# Finding, among crystals of space group P-43m that contain carbon, a crystal that meets a required lattice parameter a

Among 10 crystals of space group P-43m that contain carbon, we look for one whose lattice parameter a comes to 3.798 Å within 0.060 Å, calculating the lattice parameter a with LDA in CP2K 2026.2 for one candidate after another. Each candidate's mean atomic mass is known beforehand, as the following table shows.

| candidate | mean atomic mass (u) |
|---|---|
| Si4GeC3 | 27.63 |
| Ge5C3 | 49.90 |
| SiC7 | 14.02 |
| Si7C | 26.08 |
| Si4Ge3C | 42.78 |
| SnC7 | 25.35 |
| Sn5C3 | 78.70 |
| Ge7C | 65.05 |
| Ge4Sn3C | 82.33 |
| Si5C3 | 22.06 |

For crystals of space group P-43m that contain carbon, earlier results suggest a simple guide: a higher mean atomic mass usually comes with a larger lattice parameter a. The choice of candidates follows this rule.

The first candidate is Si4Ge3C, whose lattice parameter a comes out as 5.183 Å. The value is above the target, and the next candidate is therefore Si5C3, whose mean atomic mass of 22.06 u is lower. Its result is 4.597 Å. Since the result exceeds the target, we turn to a lower mean atomic mass and take SiC7, with 14.02 u, which gives 3.762 Å. This meets the target 3.798 Å within the tolerance, and the search among the crystals concludes after three runs.